At which strain along [010] under uniaxial stress does the volume per atom of LuSbAs (C2) reach 23.303 Å³, within 0.030 Å³? I answered this with PBEsol calculations in VASP. I have -3, -1.5, 0, +1.5 and +3 % to choose from when setting up runs, and nothing in between.

Starting at 0 %, I get 23.013 Å³. The result so far is too low. Since stretching a crystal usually gives it more volume, I moved to +3 %, which gives 23.307 Å³. The target of 23.303 Å³ is met within the tolerance, and the search stops.